**Finding the pressure that gives ZrPt3Si3Ge (Pm) a chosen lattice parameter a**

We look for the pressure that brings the lattice parameter a of ZrPt3Si3Ge (Pm) to 5.610 Å within 0.008 Å, using PBE in CP2K 2026.2. The set of possible settings consists of 0, 4, 8 and 12 GPa and nothing in between.

We begin with 0 GPa. The result is 5.732 Å.

The current result is too high. We use the fact that pressure usually shortens the lattice parameters and choose 8 GPa as the next setting. This run gives 5.608 Å.

This matches the target 5.610 Å within the tolerance, so no further run is needed. The search uses two runs.

Interpolation between the runs puts exactly 5.610 Å at about 7.87 GPa.